This search looks for the pressure that brings the lattice parameter a of Zn2HgSe3 (Immm) to 3.733 Å, to within 0.005 Å, using PET-OMAD-S in UPET 0.3.1. Because runs can only be performed at 0, 2.5, 5 and 7.5 GPa, the question comes down to choosing among these settings.

The first run, at 0 GPa, gives 3.812 Å. So far the result is too high. Physics offers a guide here: pressure usually shortens the lattice parameters. Following that hint, the next run uses 2.5 GPa and yields 3.768 Å.

A linear estimate from the last two runs points to roughly 4.5 GPa, so the next run uses the nearest available setting, 5 GPa, and yields 3.733 Å. That falls inside the tolerance, which brings the search to a close.